Among 12 crystals that contain sulfur, I looked for one with a longitudinal speed of sound of 4.5 km/s (within 0.1 km/s), calculating the candidates one after another with PET-MAD-S 1.6 in UPET 0.3.1.

Earlier calculations already give the volume per atom for every candidate, as listed here:

```
candidate,structure,volume per atom (Å³)
Zn2Cd2TeSe2S,P3m1,26.21
Cu3AgGe4P4S4,R3m,19.55
Pb4Te2SeS,C2/m,31.55
HgSnTeS,P4/mmm,27.02
Zn7Se3S4,R3m,20.90
Hg2SeS,P6_3mc,27.94
Mg3Cd5SeS7,R3m,24.78
Mg3SeS2,I-4m2,23.88
CdHg4Te4S,Cm,33.37
Zn3Te2S,Cm,25.31
MgHg4S5,I-4m2,25.41
ZnS,zinc blende,19.58
```

In earlier results for crystals that contain sulfur, those with a larger volume per atom have mostly had a lower longitudinal speed of sound, and this guides the choice here. MgHg4S5 was calculated first and gives a longitudinal speed of sound of 3.4 km/s. Being too low, this calls for a candidate with a volume per atom that is smaller. Zn7Se3S4, at 20.90 Å³, gives 4.9 km/s. As the result lies above the target, the search continues with Mg3SeS2, where the volume per atom is larger at 23.88 Å³, and obtains 5.7 km/s. This is a step away from the target for Mg3SeS2, which the rule of thumb did not predict, so the volume per atom is not the whole story. The search continues with the remaining candidates. As the result lies above the target, the search continues with Zn3Te2S, where the volume per atom is larger at 25.31 Å³, and obtains 4.1 km/s. Drawing a straight line through the two most recent results suggests a volume per atom near 24.95 Å³, so the next candidate is Mg3Cd5SeS7, with 24.78 Å³, which yields 4.5 km/s. This is the one we were after, which ends the search after five runs.